Which of 12 crystals of two elements has a density of 6.3 g/cm³, within 0.4 g/cm³? We calculate the density with PBEsol+SOC in VASP, one candidate at a time.

Already known for each candidate is the mean atomic mass, listed here:

```
candidate            mean atomic mass (u)
GaAs (zinc blende)                     72
CuIr (WC type)                        128
TaN (WC type)                          97
Ge3Pb (P-4m2)                         106
SnSe (rock salt)                       99
LuH2 (fluorite)                        59
GeSn (zinc blende)                     96
YAl2 (cubic Laves)                     48
PbSe (rock salt)                      143
GeSn (I-4m2)                           96
Mg2C (antifluorite)                    20
GeSe (rock salt)                       76
```

Earlier results for crystals of two elements show a trend: the mean atomic masses and densities mostly rise together. This trend steers the choice of the next candidate. The search begins with GeSn (zinc blende), whose density is 5.5 g/cm³. The result stays under the target. The next candidate, Ge3Pb, has a higher mean atomic mass (106 u) and gives 6.4 g/cm³. The value falls within the tolerance, which makes this the crystal the search looks for.